The aim here is to find the pressure at which the minimum direct gap of Rb2S (antifluorite) comes to 3.079 eV, within 0.020 eV. Each step is a PBEsol calculation run in FLEUR MaX-R8.1. Since calculations could be done at 0, 2, 4 and 6 GPa only, the question must be answered among these values.

The search opens with a run at 0 GPa, which gives 2.438 eV. 4 GPa comes next, because the first run sat at an extreme of the range and fell short. It gives 3.014 eV.

We are closer but not there yet. Going further, to 6 GPa, yields 3.075 eV. This is within the tolerance, so the search ends here.